## The minimum direct gap of Li2Al2SiGe3O12 (P1) as a function of strain along [100] under uniaxial stress

For Li2Al2SiGe3O12 (P1), we need the strain along [100] under uniaxial stress at which its minimum direct gap comes to 3.71 eV within 0.01 eV. We find it with PBE runs in CP2K. Only the settings -1.6, -0.8, 0, +0.8 and +1.6 % are available for runs.

We start at +0.8 % and obtain 3.62 eV. Too low so far. To find the right direction, a second run at 0 % is made, giving 3.65 eV.

From a straight line through the two latest results, the target should lie near -1.60 %. The closest setting, -1.6 %, gives 3.71 eV. The search ends at -1.6 % with 3.71 eV, after three runs.